## On the biaxial strain in the (001) plane at which TaNbN2 (Pmm2) attains a set volume per atom

Sought: the biaxial strain in the (001) plane at which the volume per atom of TaNbN2 (Pmm2) reaches 11.209 Å³, within 0.020 Å³. This is answered by calculations with PET-OMat-S in UPET. The available settings are limited to 0, +1, +2 and +3 %.

At 0 %, the first result is 11.033 Å³. The value so far is too low. Since stretching a crystal usually gives it more volume, +1 % was run next. It gave 11.195 Å³. The target of 11.209 Å³ is met within the tolerance. The search is complete after two runs.